Searching crystals of space group Pm for a chosen band gap

The aim was to find, among 15 crystals of space group Pm, one whose band gap is 1.07 eV to within 0.09 eV, calculating candidates one after another with PBE+D3(BJ) in CP2K 2026.2. The geometries used here come from earlier relaxations with PBEsol. We already had the mean atomic mass of each candidate, listed here.

| candidate | mean atomic mass (u) |
|---|---|
| Zn2AlGa2InO8 | 38.6 |
| AlGa2As2P | 57.9 |
| Si2PbN4 | 45.6 |
| Al2Ga2PN3 | 33.3 |
| SiGe5N8 | 35.9 |
| Si2Ge3SnN8 | 36.1 |
| Mg2Zn2Te3S | 74.3 |
| CuAg5Sn2 | 105.0 |
| Al2B2PN3 | 18.6 |
| CdZnS2 | 60.5 |
| GaAlP2 | 39.7 |
| Si4GePbN8 | 36.0 |
| Al2In2PN3 | 44.6 |
| SiGeSn2O8 | 38.8 |
| Zn2Cd4Se3S3 | 76.1 |

For crystals of space group Pm, earlier results show a smaller band gap mostly where the mean atomic mass is higher, so this trend guides the search.

A first calculation for Mg2Zn2Te3S yields a band gap of 0.57 eV. The result is under the target, so the next choice was AlGa2As2P, with its lower mean atomic mass of 57.9 u. It gives 1.11 eV. With this the target of 1.07 eV is met within the tolerance, and this crystal is the answer.